Calculations with PBEsol in VASP 6.6.1 were used to find the pressure at which the change in volume per atom of LaYO3 (P3m1) is −6.501 %, within 0.200 %. There are no runs outside 2.5, 5, 7.5 and 10 GPa, so intermediate settings cannot be checked.

At 7.5 GPa the result is −5.122 %.

Too high. With a single point the direction is unknown, so a second run at 2.5 GPa: −1.857 %.

A straight-line estimate through the last two runs gives about 9.6 GPa. Running the nearest setting, 10 GPa, yields −6.568 %.

That is close enough to −6.501 % to be within the tolerance, so no further runs are needed.